Finding a crystal with a given band gap among crystals that contain hafnium

We want a crystal with a band gap of 1.77 eV, to within 0.20 eV, from a list of 14 crystals that contain hafnium. The calculations, with WC in Quantum ESPRESSO 7.5, go one candidate at a time. The atomic positions and cell shapes come from an earlier relaxation with PBEsol, a different method from the one used for the values themselves.

Each candidate comes with a known mean atomic mass, as listed here.

```
candidate   structure  mean atomic mass (u)
HfS2           rutile                    81
Zr4HfO10       I4/mmm                    47
HfSnO4          P-4m2                    60
Ba2HfTiO6       Fm-3m                    60
BaMgHfTiO6       Pmmm                    48
HfTaNb2N4      P4/mmm                    75
HfMoN            P3m1                    96
HfTiPb2O6      P4/mmm                    74
ZrHf2TiO8          Pm                    52
SrHf2PbO6       I-42m                    75
HfO2           Pca2_1                    70
ZrHfN2           P4mm                    74
HfTaCN            R3m                    96
HfSi2O6          C222                    37
```

The choice of candidates is guided by what earlier results show for crystals that contain hafnium: a higher mean atomic mass usually comes with a smaller band gap.

First in line is HfTaCN, with a result of 0.00 eV. Since the value falls short, the search moves to HfS2, whose mean atomic mass of 81 u is lower. It gives 0.27 eV. The last result lies below the target, which calls for a lower mean atomic mass. The candidate HfO2, at 70 u, yields 4.44 eV. The last result lies above the target, which calls for a higher mean atomic mass. The candidate HfTaNb2N4, at 75 u, yields 0.00 eV. To bring the value up toward the target, we take HfTiPb2O6, with a lower mean atomic mass of 74 u. Its result is 1.65 eV. This is close enough to the target of 1.77 eV, so this crystal is the one the search was looking for, found after five runs.